To find the strain along [0001] under uniaxial stress at which BaSi2 (CdI2 type) had a transverse strain of 0.285 %, within 0.040 %, a series of HSE06 calculations was run in the unnamed code. The calculations were restricted to the settings -2.4, -1.2, +1.2 and +2.4 %, and no other values were accessible.

A first run was made at -1.2 % and gave 0.193 %.

The value so far was too low. Since a crystal that is stretched in one direction usually shrinks across it, the next run used -2.4 %, which gave 0.394 %. The target of 0.285 % lay between the results for -2.4 % and -1.2 %, which were neighbouring settings, but neither result was within the tolerance. The closer of the two was -1.2 %, with 0.193 %. A straight line between the two results reached the target at about -1.7 %.